This search determines the biaxial strain in the (100) plane that brings the mean nearest-neighbour distance of AuSi2N3 (Cmc2_1) to 1.8154 Å, within 0.0010 Å. Calculations use r2SCAN and are performed in VASP. Runs are available only at the following settings: -1.2, 0, +1.2 and +2.4 %.

The initial calculation at 0 % yields 1.8121 Å.

The current result is too low. It is known that stretching a crystal usually moves its atoms apart. Accordingly, +1.2 % is chosen next. Result: 1.8181 Å.

Since the target of 1.8154 Å lies between the results for the adjacent settings 0 % and +1.2 %, and neither is within the tolerance, the search stops here. Best result: +1.2 %, with 1.8181 Å. The straight line joining both results crosses the target at roughly +0.7 %.